The question was which of 10 crystals of space group Pmmm would give a phonon-limited resistivity at 300 K of 12.0 μΩ cm, with a tolerance of 0.7 μΩ cm. Candidates were calculated one after the other with PBEsol in the unnamed plane-wave code.

We started from the Drude plasma energy of the candidates, which earlier calculations had already provided, as given below.

| candidate | Drude plasma energy (eV) |
|---|---|
| Ag3Pt | 6.4 |
| PtIrWMo | 6.2 |
| CoNiW2 | 5.6 |
| AlCu3 | 8.5 |
| Ta2CoNi | 6.2 |
| Al3Ag | 9.4 |
| TiAl3 | 4.1 |
| PtRu3 | 8.1 |
| Cu3Pt | 6.3 |
| CoNiMo2 | 5.9 |

Among crystals of space group Pmmm, earlier results indicated that the phonon-limited resistivity at 300 K was mostly lower where the Drude plasma energy was higher. The search was guided by this. The calculation for the first candidate, TiAl3, gave 21.7 μΩ cm. With the result too high, we chose Ag3Pt, whose Drude plasma energy of 6.4 eV was higher. Its calculation gave 3.8 μΩ cm. A linear estimate from the last two results placed the target near a Drude plasma energy of 5.3 eV. The closest remaining candidate was CoNiW2 (5.6 eV), which gave 11.7 μΩ cm. At 11.7 μΩ cm, the result for CoNiW2 met the target of 12.0 μΩ cm, and the search was complete after three runs.